## Selection from crystals that contain zinc for a given formation energy

13 crystals that contain zinc are candidates. Target formation energy: -2.065 eV/atom, within 0.080 eV/atom. Each is calculated in turn with PBE in VASP.

Known mean atomic mass of the candidates:

| candidate | mean atomic mass (u) |
|---|---|
| MgZnO2 (R3m) | 30.4 |
| ZnAl3Pd12 (P4/mmm) | 89.0 |
| MgZn2CdTe3Se (Pm) | 91.2 |
| ZnIn2Te4 (I-4) | 115.1 |
| Sc6Zn8Al8Ni7 (Fm-3m) | 48.9 |
| ZnPbSe2 (R-3m) | 107.6 |
| Ti2ZnCdSe2C2 (Pmm2) | 56.9 |
| MgZnO2 (P4/mmm) | 30.4 |
| ZnInCuSb2 (Pmmm) | 97.5 |
| Zn7HgSe8 (Pm) | 80.6 |
| Zn2Cd2HgSe5 (Cm) | 95.1 |
| Zn2Al3Ni5 (P4/mmm) | 50.5 |
| Ti2ZnNiO6 (R3) | 31.6 |

Among crystals that contain zinc, a higher mean atomic mass has mostly gone with a higher formation energy in earlier results. The choice follows this.

The first candidate, ZnAl3Pd12, gives -0.526 eV/atom. The result is too high, so MgZnO2 (R3m) follows, its mean atomic mass lower at 30.4 u. Result -2.040 eV/atom. This crystal meets the target of -2.065 eV/atom within tolerance. Search ends.